This search determines the pressure that brings the Young's modulus of Al4C3 (R-3m) to 318 GPa (tolerance 2 GPa). Each run is a PBEsol calculation in VASP. Runs are available only at 0, 5, 10, 15 and 20 GPa.

The first run, at 20 GPa, gives 329 GPa. The first result, obtained at the outermost setting, exceeds the target. All remaining settings therefore lie in one direction, and the next run, with 10 GPa, gives 307 GPa. A straight line through the last two runs reaches the target at about 15.0 GPa. The nearest available setting, 15 GPa, gives 319 GPa. The search is complete after three runs, since this value is within the tolerance.